Screening of crystals of space group P6_3/mmc for a target density

The search covers 10 crystals of space group P6_3/mmc, with the aim of finding a density of 2.27 g/cm³ (tolerance 0.40 g/cm³). Candidates were calculated one after another with optB88-vdW in VASP. The following table lists the known mean atomic mass of each candidate.

| candidate | mean atomic mass (u) |
|---|---|
| PdPtSi | 110 |
| SnS2 | 61 |
| Sn | 119 |
| NaB | 17 |
| Ti3Ga | 53 |
| BaAuBi | 181 |
| Ge | 73 |
| Si | 28 |
| BaAgBi | 151 |
| TaRu3 | 121 |

For crystals of space group P6_3/mmc, earlier results indicate that the density tends to be higher when the mean atomic mass is higher. This was used to select the next candidate.

For TaRu3, the first candidate, the calculated density is 13.58 g/cm³. Too high. Moving to a lower mean atomic mass, the next candidate is NaB (17 u), which yields 1.88 g/cm³. This crystal is the one sought, and the search ends after two runs.